Problem: at which share of Co replaced by Ir does the volume per atom of YCo5 (P6/mmm) reach 14.90 Å³, to within 0.20 Å³? This is answered by calculations with PBEsol in GPAW. We may carry out runs at 0, 40, 60, 80 and 100 % and at no intermediate or additional settings.

A first calculation at 100 % yields 16.93 Å³.

The first run, at the outermost setting, gave a value that is too high. With that, the search can only move in one direction. Next comes 60 %, with a result of 15.20 Å³.

The step was in the correct direction yet fell short, so we move further, to 40 %, and obtain 14.77 Å³.

This falls within the tolerance, which ends the search.

By interpolation, the setting for exactly 14.90 Å³ is about 46.0 %.

The runs described above are collected in the following table, in the order they were performed.

| share replaced (%) | volume per atom (Å³) |
|---|---|
| 100 | 16.93 |
| 60 | 15.20 |
| 40 | 14.77 |